Goal: a band gap of 6.474 eV, within 0.300 eV, among 9 crystals of space group C222. Candidates are run singly with HSEsol in the unnamed code. Geometries come from an earlier relaxation with r2SCAN. Each candidate's mean atomic mass is known in advance:

| candidate | mean atomic mass (u) |
|---|---|
| AlGa2In3Sb6 | 103 |
| HfSi2O6 | 37 |
| Si3Sn9O16 | 50 |
| Si2GeO6 | 25 |
| Si2SnO6 | 30 |
| AlIn3Au2Sb6 | 125 |
| TiSi2O6 | 22 |
| Si2CO6 | 18 |
| AlIn3Tl2Sb6 | 126 |

The choice is guided by earlier results for crystals of space group C222: where the mean atomic mass is higher, the band gap is mostly smaller.

The first candidate is Si2SnO6, with a band gap of 5.151 eV. Si2CO6 follows, chosen for its lower mean atomic mass of 18 u. Result: 7.849 eV. A straight-line estimate gives a mean atomic mass of about 24 u. Of the remaining candidates, Si2GeO6 at 25 u is nearest. Result: 6.586 eV. That meets the target within the tolerance. This crystal is the one sought, and the search ends here.